On the strain along [001] under uniaxial stress required for a chosen volume per atom in NaAlSi (P4/nmm)

This study identifies, by calculation, the strain along [001] under uniaxial stress required for the volume per atom of NaAlSi (P4/nmm) to equal 19.930 Å³ within 0.010 Å³. All runs use LDA as implemented in GPAW. The search is restricted to the discrete settings -0.75, 0, +0.75 and +1.5 %.

The first calculation, at 0 %, gives 19.825 Å³. The result to date is too low. It is established that stretching a crystal usually gives it more volume, so the search continues with +1.5 %, for which a value of 20.024 Å³ is obtained.

From a linear estimate through the last two points, the target should lie at roughly +0.79 %. At +0.75 %, the closest available setting, we obtain 19.924 Å³. The target is reproduced within the tolerance, and the search terminates at this point.